Using HISS+SOC in the unnamed code, we vary the shear strain between [001] and [110] for MgSe (zinc blende) until its minimum direct gap comes to 3.85 eV, within 0.01 eV. Before these calculations, all structures had been relaxed with HSE06. The set of possible settings is limited to 0, +1.12, +2.25 and +3.38 %.

At +1.12 %, the first result is 3.91 eV. The result lies too high. A single run shows no direction, so we add one at +3.38 %, giving 3.85 eV. That is close enough to the target of 3.85 eV, and the search stops.